# Screening crystals that contain rhodium for a target longitudinal speed of sound

Calculations with PBEsol in VASP, done for one candidate at a time, are used to find which of 11 crystals that contain rhodium has a longitudinal speed of sound of 4.369 km/s, within 0.100 km/s.

The table below lists the mean nearest-neighbour distance of each candidate, taken from earlier calculations.

```
candidate,structure,mean nearest-neighbour distance (Å)
Rh2O3,R-3c,2.022
LiLa2Rh2,P4/mbm,2.883
ZnCdRh4O8,F-43m,2.037
Mg4AuRh3,Im-3m,2.697
Al3Ni2Rh,P4/mmm,2.502
Nb6CoRh,Pm-3,2.591
Mg2AuRh,P4/mmm,2.745
LuMnRh2,Heusler,2.727
HfRhBi,half-Heusler,2.743
Ta2AlRhO8,Imm2,1.933
LiIn2Rh,Heusler,2.783
```

Earlier results for crystals that contain rhodium show that those with a larger mean nearest-neighbour distance mostly have a lower longitudinal speed of sound. This guides the choice of candidates.

First comes ZnCdRh4O8, whose longitudinal speed of sound comes out as 5.847 km/s. Since the result is too high, the next candidate has a larger mean nearest-neighbour distance. Al3Ni2Rh, with 2.502 Å, gives 6.694 km/s. For Al3Ni2Rh, the value moved the wrong way despite the mean nearest-neighbour distance, which shows that the mean nearest-neighbour distance does not decide everything. The search continues from here. For LiLa2Rh2, chosen for its larger mean nearest-neighbour distance of 2.883 Å after a result that was too high, the calculation gives 3.468 km/s. The last two results, joined by a straight line, point to a mean nearest-neighbour distance of about 2.777 Å. Taking LiIn2Rh (2.783 Å), the closest remaining, gives 4.361 km/s. The target of 4.369 km/s is met within the tolerance by this crystal, and no further candidates are needed.